The question is which biaxial strain in the (11-20) plane gives Al2AsP (P3m1) a density of 3.088 g/cm³, allowing a deviation of 0.010 g/cm³. I answer it with GPAW 26.7.0, at the PBE level. I can only run calculations at the following settings: -2.4, -1.2, 0, +1.2 and +2.4 %.

Beginning with +1.2 %, I get 2.939 g/cm³. So far the result is too low. It is known that stretching a crystal usually lowers its density. This points me to -1.2 %, and that run gives 3.036 g/cm³.

A linear estimate from the last two runs puts the target near -2.5 %. I run at -2.4 %, the closest available setting, and get 3.083 g/cm³. The result falls inside the tolerance, and I stop the search at this point.